## How the biaxial strain in the (10-10) plane sets the volume per atom of Ta2NbCo9 (P-3m1)

In this example, the question is at which biaxial strain in the (10-10) plane the volume per atom of Ta2NbCo9 (P-3m1) reaches 11.825 Å³, within 0.020 Å³. To answer it, we run calculations with PBE in VASP 6.6.1. In this tutorial, the only settings we can run are -1, 0, +1 and +2 %.

Starting at 0 %, the result is 11.979 Å³. So far the value is too high. Since stretching a crystal usually gives it more volume, the next setting should lie on the side this points to, so we try -1 %. It gives 11.821 Å³. That is within the tolerance of the target, so the search is finished. By interpolating between the runs, we estimate that exactly 11.825 Å³ is reached at about -0.97 %.